# Selecting among crystals of 5 elements by effective hole mass

The aim is to find, among 8 crystals of 5 elements, one whose effective hole mass equals 1.07 mₑ within 0.07 mₑ. Candidates are calculated one at a time with LDA, using VASP. The geometries entering these calculations had been relaxed with PBE. Earlier calculations give the band gap for every candidate, as listed in the following table.

```
candidate              band gap (eV)
Sn2Pb4TeSeS4 (Amm2)             0.72
BaSrTiSnO6 (Pmmm)               2.37
Y2Sc4AlInN8 (P-1)               0.54
Lu2TaNbSi4O16 (P-4m2)           2.65
Ba3ZrTiSnO9 (Amm2)              2.49
Cs2SnI3BrCl2 (Cm)               0.59
ZrSi2GeN4O2 (P1)                3.09
Zn4Si2GeSnN8 (P1)               1.78
```

For crystals of 5 elements, earlier results indicate that the effective hole mass is mostly larger where the band gap is larger. This trend guides the search. The first candidate is Y2Sc4AlInN8, with a calculated effective hole mass of 0.46 mₑ. To raise the result, we select Zn4Si2GeSnN8, with a larger band gap of 1.78 eV. Its value is 0.63 mₑ. The value is too low. We therefore turn to BaSrTiSnO6, whose band gap is larger at 2.37 eV, and obtain 1.09 mₑ. This matches the target of 1.07 mₑ, so the search ends with this crystal.